The question here is which pressure sets the lattice parameter c of Mo2SiGe3 (Pm) to 8.65 Å, within 0.01 Å, and we answer it with CHGNet 0.3.0 calculations in the chgnet package. Only the settings 0, 5, 10 and 15 GPa are open to calculation.

At 15 GPa, the first run yields 8.61 Å. The value so far is too low. Since pressure usually shortens the lattice parameters, the next run moves to 5 GPa, which gives 8.71 Å. Drawing a straight line through the last two results, we expect the target at about 11.0 GPa. The nearest setting, 10 GPa, yields 8.65 Å. With this value inside the tolerance, no further run is needed.

All runs discussed above appear below, listed in the order in which they ran.

```
pressure (GPa)  c (Å)
15               8.61
5                8.71
10               8.65
```